**Controlling the volume per atom of FeS2 (Pnnm) through the strain along [001] under uniaxial stress**

Calculations with PET-OMAD-S+D3(BJ) in UPET were used to establish the strain along [001] under uniaxial stress at which FeS2 (Pnnm) attained a volume per atom of 12.77 Å³, with a tolerance of 0.02 Å³. The grid of settings comprised -1.5, 0, +1.5 and +3 % only.

Starting at 0 %, we obtained 12.66 Å³. Because stretching a crystal usually gives it more volume, and the result up to that point was too low, +3 % was chosen next. It gave 12.87 Å³. A linear estimate from the last two runs placed the target near +1.6 %, so the next run was made at +1.5 %, the closest available setting. It gave 12.76 Å³. This was within the tolerance, and the search ended.